The aim is a minimum optical phonon frequency of 253 cm⁻¹ (within 4 cm⁻¹) among 12 crystals that contain aluminium. r2SCAN+D3(BJ) calculations in VASP treat one candidate at a time. The table below lists the bulk modulus of each candidate, known from earlier calculations.

```
candidate    structure  bulk modulus (GPa)
AlGaInAs3         P3m1                70.4
Al4PN3           P-43m               166.9
Al3InSb2As2       Amm2                62.6
Al4TeSe2S         P3m1                29.8
Al3GaSb2P2       P-4m2                73.1
Al2TeSe         P6_3mc                27.5
Al3BSb2As2        Amm2                73.1
Al2SbAs          P-4m2                66.9
AlGaInSb3         P3m1                51.4
AlGaIn2Sb4        P3m1                49.6
Al4TeSeS2         P3m1                30.9
Al4As3P          P-43m                82.6
```

For crystals that contain aluminium, earlier results show that a higher bulk modulus mostly goes with a higher minimum optical phonon frequency. This trend guides the choice of the next candidate.

For Al4TeSeS2, the first candidate, the calculated minimum optical phonon frequency is 22 cm⁻¹.

Since the value is too low, Al4PN3 is tried next, having a higher bulk modulus of 166.9 GPa. It yields 253 cm⁻¹.

The result matches the target of 253 cm⁻¹, so this crystal is the one sought.